Setting the mean nearest-neighbour distance of MgZnNi (Imma) by adjusting the strain along [100] under uniaxial stress

To find the strain along [100] under uniaxial stress at which the mean nearest-neighbour distance of MgZnNi (Imma) comes to 2.5852 Å (within 0.0007 Å), I ran SevenNet-l3i5 calculations in SevenNet 0.13.0. As for the grid, it covers -2.25, -1.5, -0.75 and 0 % and nothing in between, since no other settings could be run.

A first run at 0 % yields 2.5715 Å. With the first run at the end of the range already too low, the search could only move one way. Running -0.75 % gave 2.5755 Å. From a linear estimate through the last two runs, the target should be near -2.57 %. The closest available setting, -2.25 %, gives 2.5847 Å. That matches 2.5852 Å within tolerance, so the search is done.